### Finding the biaxial strain in the (001) plane that gives TiNbCu4 (F-43m) a chosen density

Calculations with SevenNet-0 in SevenNet are used to find the biaxial strain in the (001) plane at which the density of TiNbCu4 (F-43m) comes to 7.988 g/cm³, within 0.008 g/cm³. Only the settings 0, +1, +2 and +3 % are available for runs.

At +1 %, the first run yields 8.101 g/cm³.

It is known that stretching a crystal usually lowers its density. As the value obtained so far is too high, the search moves to +3 %, and the result there is 7.991 g/cm³. The target, 7.988 g/cm³, is reached within the tolerance, so the search ends.